**Search among films that contain magnesium for a target ionisation energy**

To find which of 11 films that contain magnesium reaches an ionisation energy of 5.748 eV within 0.090 eV, the ionisation energy is calculated for one candidate after another with PBE in Quantum ESPRESSO. From earlier calculations, the band gap values are as follows.

| candidate | crystal structure | film | band gap (eV) |
|---|---|---|---|
| Mg2SO(110) | P4/mmm | 9.7 Å | 3.15 |
| MgZnO2(11-20) | P-6m2 | 8.8 Å | 1.32 |
| Mg3PN(100) | Pnma | 8.9 Å | 0.99 |
| MgZrO3(11-20) | R3c | 8.0 Å | 3.66 |
| Sr2MgZnP2F2(100) | – | 8 Å, Mg at the surface | 0.78 |
| SrMgTeSe(11-20) | R3m | 8.7 Å | 1.82 |
| MgZn3Cd2O6(10-10) | – | 10 Å, Cd at the surface | 1.13 |
| CaMg2Sb2(0001) | P-3m1 | 15.2 Å | 1.18 |
| MgScGaO4(11-20) | R3m | 8.3 Å | 3.07 |
| Mg3ZnO4(100) | I4/mmm | 8.5 Å | 2.34 |
| Sr2MgB2O6(100) | C2/m | 12.0 Å | 3.21 |

The choice follows a trend seen in earlier results for films that contain magnesium: where the band gap is larger, the ionisation energy is mostly higher.

First calculated: Mg3PN(100), at 3.388 eV.

This is too low, so the next candidate has a larger band gap: MgZrO3(11-20), with 3.66 eV. It gives 6.560 eV.

The straight line through the last two results reaches the target at a band gap of about 2.98 eV, and MgScGaO4(11-20) (3.07 eV) is closest among those left. It gives 5.768 eV.

The target value 5.748 eV is met by this crystal, and the search stops.